Finding the pressure for a target density in Al2In4As3N3 (P3m1)

At which pressure does the density of Al2In4As3N3 (P3m1) come to 5.742 g/cm³? The answer is found by calculations with PBEsol in VASP. A deviation of up to 0.020 g/cm³ is accepted. Calculations are restricted to the settings 0, 1.5, 3 and 6 GPa.

The starting setting is 0 GPa. The calculated value there is 5.540 g/cm³. The current value is too low. It is known that pressure raises the density. The search therefore moves to 3 GPa, which gives 5.729 g/cm³. The result is close enough to the target. The search finishes after two runs.